**Finding the share of Al replaced by La that gives AlCuO2 (R-3m) a chosen volume per atom**

The task is to find the share of Al replaced by La at which AlCuO2 (R-3m) has a volume per atom of 9.675 Å³, to within 0.400 Å³. The calculations use PBEsol in VASP. Only the following settings are available for runs: 0, 33.3, 66.7 and 100 %.

The first run, at 33.3 %, gives 12.067 Å³. We are above the target and do not yet know in which direction the value falls, so a second run is made at 66.7 %. It yields 14.726 Å³. If the value changes linearly, the target lies at about 3 %. So we take 0 %, the nearest setting, and find 9.926 Å³. That is within the tolerance, and the search is complete.